Matching a required mean nearest-neighbour distance within crystals of space group I4/mmm that contain copper

Candidates are taken from 12 crystals of space group I4/mmm that contain copper and calculated one by one with Quantum ESPRESSO at the PBEsol level, until one has a mean nearest-neighbour distance within 0.03 Å of 2.46 Å. The candidates and their known mean atomic mass:

| candidate | mean atomic mass (u) |
|---|---|
| LiCuO | 28.83 |
| ScCu2Si2 | 45.64 |
| RbCuO | 55.00 |
| Cu2Ir | 106.44 |
| Na2CuO2 | 28.30 |
| MnNi2Cu2 | 59.88 |
| CuPb2N2 | 101.19 |
| Cu3Ir | 95.71 |
| Al4Cu | 34.29 |
| Al2Ni2Cu | 46.98 |
| Ti3Cu4 | 56.83 |
| Ta2CuRh | 132.09 |

For crystals of space group I4/mmm that contain copper, earlier results indicate that the mean nearest-neighbour distance is mostly larger where the mean atomic mass is higher. Candidates are selected accordingly. For RbCuO, the first candidate, the calculation gives 2.15 Å. This is too low, so a crystal with a higher mean atomic mass is next: Cu3Ir, with 95.71 u. It gives 2.57 Å. This is too high, so a crystal with a lower mean atomic mass is next: MnNi2Cu2, with 59.88 u. It gives 2.46 Å. Search complete: this crystal meets 2.46 Å.